Searching among crystals of space group P6_222 for a crystal with a chosen mean nearest-neighbour distance

The aim is to find which of 9 crystals of space group P6_222 has a mean nearest-neighbour distance of 1.6001 Å, within 0.0300 Å, calculating one candidate at a time with r2SCAN+D3(BJ) in the unnamed plane-wave code.

Each candidate comes with a known mean atomic mass, listed here.

\begin{tabular}{lr}
\hline
candidate & mean atomic mass (u) \\
\hline
ZnSe & 72.2 \\
MoSi2 & 50.7 \\
SiO2 & 20.0 \\
GeO2 & 34.9 \\
CO2 & 14.7 \\
SnO2 & 50.2 \\
TiO2 & 26.6 \\
ZnS & 48.7 \\
VSi2 & 35.7 \\
\hline
\end{tabular}

Guiding the choice is a rule from earlier results for crystals of space group P6_222: a higher mean atomic mass mostly comes with a larger mean nearest-neighbour distance.

The search begins with GeO2, which gives 1.7264 Å. Too high. Next is TiO2, whose mean atomic mass of 26.6 u is lower, with a result of 1.8057 Å. The result for TiO2 moved away from the target, against the rule of thumb, so mean atomic mass is not all that counts. The search goes on. Since the result is above the target, SiO2 is chosen next for its lower mean atomic mass of 20.0 u. Its result is 1.6063 Å. This crystal is the one that was looked for, and the search ends here.